**Finding the share of Cd replaced by Hg that gives CdCN2 (R-3m) a set lattice parameter b**

We want the share of Cd replaced by Hg at which the lattice parameter b of CdCN2 (R-3m) reaches 3.6312 Å, within 0.0060 Å. r2SCAN calculations in VASP 6.6.1 answer this. We restrict the search to the settings we can compute, which are 0, 33.3, 66.7 and 100 %.

The first run, at 0 %, gives 3.5556 Å. With the first run placed at the extreme end of the range and its result too low, the search could only move in one direction. 66.7 % was therefore tried next, giving 3.6309 Å. This meets the target. At 66.7 % the value is 3.6309 Å, close enough to 3.6312 Å. The search takes two runs.